Calculations with HSE06, performed in the unnamed plane-wave code, are used to determine the thickness of a film with (001) faces at which the band gap of Ag2SeO4 (Fddd) equals 2.665 eV to within 0.030 eV. Calculations are available only at the following settings: 6.3, 9.4, 12.5 and 15.7 Å.

A first calculation is made at 15.7 Å and returns 2.505 eV. The first run lay at the limit of the available settings, and its value is too low. Of the settings left, 12.5 Å is taken next. The result is 2.584 eV. The last step moved in the right direction but not far enough. The next run is therefore made further on, at 6.3 Å, and gives 3.115 eV. With the target bracketed by the runs at 6.3 Å and 12.5 Å, the calculation is repeated at 9.4 Å, which lies in between, and gives 2.658 eV. This is within the tolerance around the target, and no further runs are needed. The search required four runs in total.